Search among crystals with the Heusler structure for a specified minimum optical phonon frequency

Among 10 crystals with the Heusler structure, the one with a minimum optical phonon frequency of 150.05 cm⁻¹, within 4.00 cm⁻¹, was sought. The minimum optical phonon frequency was calculated for one candidate at a time at the PBEsol level with GPAW. The following table lists the candidates together with their mean nearest-neighbour distance, taken from earlier calculations.

```
candidate  mean nearest-neighbour distance (Å)
KLi2Sb                                    3.08
TiAlRu2                                   2.61
NaHg2Bi                                   3.21
TiNbRu2                                   2.68
Al2CoRu                                   2.52
TiCo2Hg                                   2.59
Ni2AgSn                                   2.64
Li2CdPd                                   2.67
MnAg2Si                                   2.72
Ni2PdSn                                   2.60
```

The choice of the next candidate was based on earlier results for crystals with the Heusler structure, according to which a larger mean nearest-neighbour distance is mostly accompanied by a lower minimum optical phonon frequency.

The search was started with MnAg2Si, giving 118.59 cm⁻¹. The result lay below the target. Accordingly, a candidate with a smaller mean nearest-neighbour distance was selected, namely TiCo2Hg (2.59 Å), which gave 195.40 cm⁻¹. According to a linear estimate, the target corresponded to a mean nearest-neighbour distance of about 2.67 Å. The next candidate was Li2CdPd (2.67 Å), which gave 94.30 cm⁻¹. A straight line through the last two results put the target at a mean nearest-neighbour distance of about 2.63 Å. Of the candidates left, Ni2AgSn came nearest, at 2.64 Å, and gave 149.80 cm⁻¹. This crystal is therefore the one that was sought, and the search was ended.